**Identifying a crystal with the required ionisation energy from among films with (010) faces**

Which of 10 films with (010) faces has an ionisation energy of 6.8 eV, within 0.1 eV? Candidates are calculated one by one, using PBEsol in SIESTA. Structural relaxation was carried out separately, with r2SCAN, prior to these calculations.

Previous calculations provide the band gap for each candidate, as follows.

```
candidate        crystal structure    film  band gap (eV)
Nb2O5(010)                    Pmmn   6.4 Å            1.8
LaLuY2O6(010)                   Cm   5.5 Å            2.8
HfO2(010)                   Pca2_1   5.0 Å            3.6
ZrHfO4(010)                     Pc  15.1 Å            3.5
YSc2AlInN5(010)               Imm2   6.9 Å            0.8
BaSnS2(010)                 P2_1/c  18.1 Å            1.8
AlGaIn2P4(010)                  Cm  10.0 Å            1.1
ScInN2(010)                 Pmc2_1  12.2 Å            1.2
BaZnF4(010)                 Cmc2_1  21.8 Å            4.9
ZrSiGe2O8(010)                Cmmm   9.6 Å            1.7
```

Past results for films with (010) faces suggest that a larger band gap mostly means a higher ionisation energy, and this is used to guide the search.

1. Nb2O5(010) was calculated first and gives 5.7 eV.
2. This is below the target, so a crystal with a larger band gap was chosen next: LaLuY2O6(010), whose band gap is 2.8 eV. It gives 3.7 eV.
3. The result for LaLuY2O6(010) does not follow the trend with band gap, so the band gap is clearly not all that counts. Next comes BaZnF4(010), chosen for its larger band gap of 4.9 eV because the last result was too low, and it yields 7.2 eV.
4. The value exceeds the target. We therefore moved to HfO2(010), whose band gap is smaller at 3.6 eV, and obtained 7.1 eV.
5. Since the value is too high, the search moves to a smaller band gap and takes ZrHfO4(010) (3.5 eV), which yields 6.9 eV.

This is the crystal sought, and the search ends after five runs.